The aim is to find, among 14 crystals that contain tellurium, one with a volume per atom of 28.79 Å³ (tolerance 0.60 Å³). Candidates are calculated one by one using LDA in GPAW.

Known values of mean atomic mass for all candidates:

| candidate | mean atomic mass (u) |
|---|---|
| GaBiTeO6 (P312) | 55.81 |
| In2HgTe4 (I-4) | 134.38 |
| TlSbTe2 (R-3m) | 145.34 |
| CoTe (NiAs type) | 93.27 |
| InAuTe2 (P-6m2) | 141.75 |
| Re2Te2SeS (P3m1) | 123.11 |
| Sn3TeSeS (P3m1) | 99.13 |
| NbAg3Te2S2 (Cmm2) | 91.98 |
| NaCuTe (P4/nmm) | 71.38 |
| Ga3InTeSe3 (P3m1) | 86.06 |
| In2CuAgTe4 (I-4) | 113.93 |
| PtPbTeSe (R3m) | 152.21 |
| Be6Te5Se (Cm) | 64.25 |
| GeSb2Te2Se2 (Imm2) | 104.18 |

The choice was guided by earlier results for crystals that contain tellurium: where the mean atomic mass is higher, the volume per atom is mostly larger as well.

1. Starting with Ga3InTeSe3, the calculated volume per atom is 25.82 Å³.
2. The value is below the target, so Sn3TeSeS is chosen for its higher mean atomic mass of 99.13 u. Its result is 26.05 Å³.
3. To bring the value up, a candidate with a higher mean atomic mass is needed. In2CuAgTe4, whose mean atomic mass is 113.93 u, gives 29.97 Å³.
4. Draw a straight line through the last two results. It reaches the target near a mean atomic mass of 109.47 u. The closest remaining candidate is GeSb2Te2Se2 (104.18 u), and it gives 27.62 Å³.

The search was closed at this point. Its rule, together with the values found so far, narrows the mean atomic mass of the crystal sought to between 104.18 u and 113.93 u. None of the candidates still untried lies within that range, and the closest result remains GeSb2Te2Se2's, at 27.62 Å³.